### Tuning the lattice parameter c of Cu3SbP (P-6m2) through the pressure

To find the pressure that gives Cu3SbP (P-6m2) a lattice parameter c of 6.6786 Å (within 0.0080 Å), I ran VASP with revPBE+D3(BJ) at several settings. Keep in mind that the settings are limited to 0, 5, 10 and 15 GPa.

The starting point was 15 GPa, which gave 6.6313 Å. The value so far is too low. We know that pressure usually shortens the lattice parameters. So I tried 5 GPa next. It gives 6.7340 Å. From the last two runs, a linear estimate gives roughly 10.4 GPa. So I ran 10 GPa, the nearest setting. That gave 6.6810 Å. This lies within the tolerance of the target. The search took three runs.